This section follows a search for the share of Zr replaced by Sc that brings the Debye temperature of ZrN (rock salt) to 891.28 K, with a tolerance of 10.00 K, based on PET-OMAD-S runs in UPET 0.3.1. Runs are available at 0, 25, 50, 75 and 100 % and at no other settings, which means the setting in question can only be one of these.

At 0 %, the first value obtained is 618.68 K.

The first run sat at one end of the available settings, and its value came out too low. That left settings on one side only, so the search moved to 50 %, which gave 774.63 K.

Continuing in the same direction, the next run at 100 % gives 891.37 K.

This lies within the tolerance, so the search ends here after three runs.